Here we're looking for the strain along [100] under uniaxial stress that gives AlInAsP (Pmm2) a minimum direct gap of 1.61 eV, within 0.01 eV. The calculations are done with MS2 in GPAW. Before any of this, the crystal structures were relaxed using PBEsol. We can only run it at -2, -1, 0, +1 and +2 %, so those are the settings to pick from.

We start at 0 % and get 1.54 eV. The value is below the target, but one run doesn't tell us which way to move. At +1 % we get 1.58 eV. If you draw a straight line through the last two points, it reaches the target near +1.8 %. So we go to +2 %, the closest available, and get 1.61 eV. This is close enough to 1.61 eV, within the tolerance, so the search is done after three runs.